Share of Co replaced by Rh required for a target lattice parameter c in AlCo (CsCl type)

For AlCo (CsCl type), runs with PBE in VASP were used to locate the share of Co replaced by Rh that gives a lattice parameter c of 5.053 Å ± 0.010 Å. Calculations are available only at the following settings: 0, 33.3, 66.7 and 100 %.

At 66.7 %, the initial calculation yields 5.136 Å. Being too high, the result calls for a second run. With no direction known from one run, 0 % is chosen, giving 4.939 Å. On a straight line through the last two results, the target lies at approximately 39 %. At 33.3 %, the closest available setting, the value is 5.052 Å. The result is close enough to 5.053 Å, so no further runs are needed. The search took three runs.